At which strain along [11-20] under uniaxial stress does the volume per atom of SiGe (wurtzite) reach 20.559 Å³, within 0.030 Å³? Calculations with LDA in CP2K 2026.2 answer this question. Only the following settings are available for the runs: -2.4, -1.2, 0, +1.2 and +2.4 %.

With the first setting, −2.4 %, the value is 20.244 Å³. Because stretching a crystal usually gives it more volume, a value that is too low calls for a move toward −1.2 %. The run there gives 20.408 Å³. The last two runs, joined by a straight line, point to about −0.1 %. Taking the nearest setting, 0 %, gives 20.570 Å³. This lies within the tolerance, and the search ends here.